# Crystals of space group P-1: identification of a crystal with a specified band gap

A crystal with a band gap of 5.69 eV (tolerance 0.20 eV) is sought among 9 crystals of space group P-1. Each candidate is calculated in turn, using HSE06 in VASP. The crystal structures had been relaxed beforehand with PBEsol.

Candidates and their mean atomic masses, known in advance:

```
candidate    mean atomic mass (u)
NaMnO2                      27.48
Ba3Sn2B6O16                 35.94
Sn2Sb2Te5                  124.33
Zn2CuAs2O8                  36.32
TaVSe5                      89.54
Li2NiW2O8                   43.71
La4Sc3InO12                 49.87
MnCuO2                      37.62
KLi4NbO5                    21.80
```

Previous results show that, for crystals of space group P-1, the mean atomic masses and band gaps mostly move in opposite directions: a higher mean atomic mass goes with a smaller band gap. The choice was made accordingly. Starting with TaVSe5, a band gap of 0.00 eV is obtained. Below target, hence a candidate with a lower mean atomic mass: KLi4NbO5 (mean atomic mass 21.80 u) gives 5.65 eV. With this result the search ends, since this crystal is the one being looked for.